## Which value of the biaxial strain in its plane brings PtSe2 (single layer) to the wanted mean nearest-neighbour distance

My goal was a mean nearest-neighbour distance of 2.5202 Å for PtSe2 (single layer), within 0.0020 Å, by adjusting the biaxial strain in its plane. I did the calculations in GPAW at the r2SCAN level. Of all the settings, only 0, +1.2, +2.4 and +4.8 % are open to me for runs.

At 0 %, the first result was 2.5113 Å.
The last result was too low, and since stretching a crystal usually moves its atoms apart, +1.2 % was the sensible next setting. That run gave 2.5210 Å.
This is close enough to 2.5202 Å, and the search ended with that run.